Task: find the biaxial strain in the (0001) plane at which the mean nearest-neighbour distance of TaN (WC type) reaches 2.219 Å, within 0.003 Å. Calculations with PBE in CP2K 2026.2. Runs are available only at -4.5, -3, -1.5 and 0 %.

At 0 %: 2.228 Å. -1.5 % was chosen next because stretching a crystal usually moves its atoms apart and the value so far is too high. It gives 2.213 Å. Neither -1.5 % nor 0 % gives a value within tolerance, although the target of 2.219 Å lies between the two results and no setting exists between them. -1.5 % is nearer, at 2.213 Å. Interpolated setting for the target: about -0.9 %.